Our task is to find, among 10 crystals that contain phosphorus, a crystal whose mean nearest-neighbour distance equals 2.3702 Å within 0.0300 Å. Calculations with r2SCAN in VASP are carried out for one candidate at a time. The mean atomic mass of each candidate is already known and is listed below.

```
candidate       structure  mean atomic mass (u)
Al4Bi2SbP            P3m1                  84.8
Ga2In4As3P3            P1                  76.4
B3P2N                P3m1                  18.1
Ga2SbP               P3m1                  73.0
Al3B3PN5             P3m1                  17.9
Al2Ga2Sb3P             Pm                  73.7
Ti3CuAgP6TeO24         R3                  28.1
Y2BeP2S             P-6m2                  46.8
Al2B3P5               R3m                  24.1
CaFe2P2            I4/mmm                  42.7
```

Among crystals that contain phosphorus, a higher mean atomic mass has mostly gone together with a larger mean nearest-neighbour distance in earlier results. We use this tendency to choose among the candidates. The first candidate is Ga2In4As3P3. Its mean nearest-neighbour distance comes out as 2.4636 Å. This is too high, so a crystal with a lower mean atomic mass is taken next: Ga2SbP, with a mean atomic mass of 73.0 u. It gives 2.4423 Å. As the result is too high, we proceed to CaFe2P2, whose mean atomic mass of 42.7 u is lower. The calculation gives 2.3509 Å. The result matches the target of 2.3702 Å within the tolerance, so this is the crystal we were looking for.